Which of 13 crystals that contain zinc has a minimum optical phonon frequency of 24 cm⁻¹, to within 3 cm⁻¹? To answer this, the minimum optical phonon frequency is calculated with r2SCAN in the unnamed code for one candidate at a time. Earlier calculations provide the mean nearest-neighbour distance for every candidate, as given in the following table.

| candidate | mean nearest-neighbour distance (Å) |
|---|---|
| ZnIn2SnO6 (R3) | 2.052 |
| ZrTiZn2O6 (R3) | 1.956 |
| ZnCdSi2As4 (I-4) | 2.409 |
| Mg2ZnCdO4 (P4mm) | 2.090 |
| Zn2GaCuTe4 (I-42m) | 2.603 |
| ZrZnCu2Se4 (I-42m) | 2.446 |
| ZnCdO2 (P3m1) | 2.015 |
| MgZn2S3 (Cmc2_1) | 2.352 |
| Zn3SeS2 (P3m1) | 2.356 |
| Zn5Cd2Te7 (R3m) | 2.673 |
| HfZn2SiO6 (R3) | 1.859 |
| V2Zn5Pt (C222) | 2.651 |
| ZnBeSe2 (Pmn2_1) | 2.281 |

The choice is guided by a trend in earlier results for crystals that contain zinc: those with a larger mean nearest-neighbour distance mostly show a lower minimum optical phonon frequency.

HfZn2SiO6 is calculated first and gives 67 cm⁻¹. Being too high, this value points to a crystal with a larger mean nearest-neighbour distance. ZnBeSe2, with 2.281 Å, is calculated next and gives 69 cm⁻¹. For ZnBeSe2, the value departs from the target rather than approaching it. This shows that the mean nearest-neighbour distance is not all that matters, and further candidates are considered. To lower the result, the search moves to a larger mean nearest-neighbour distance, selecting V2Zn5Pt (2.651 Å). The value obtained is 24 cm⁻¹. With this value, the crystal meets the target of 24 cm⁻¹ and the search is complete after three runs.